# Lattice parameter b of WMoS4 (single layer) as a function of share of S replaced by Te

Target: a lattice parameter b of 5.981 Å ± 0.030 Å for WMoS4 (single layer). Parameter varied: share of S replaced by Te. Method: PBE, VASP. Calculations can be carried out at the following settings only: 0, 25, 50, 75 and 100 %.

At 25 % the first result is 5.638 Å. The value falls short of the target, and one run does not show which way to go, so 50 % is tried next. It gives 5.753 Å. Drawing a straight line through the two latest results puts the target near 100 %, so the next run is at 100 %. It gives 6.160 Å. The last two runs, joined by a straight line, place the target at about 78 %. At 75 %, the nearest setting available, the result is 5.975 Å. The result agrees with the target of 5.981 Å to within the tolerance, so the search is complete after four runs.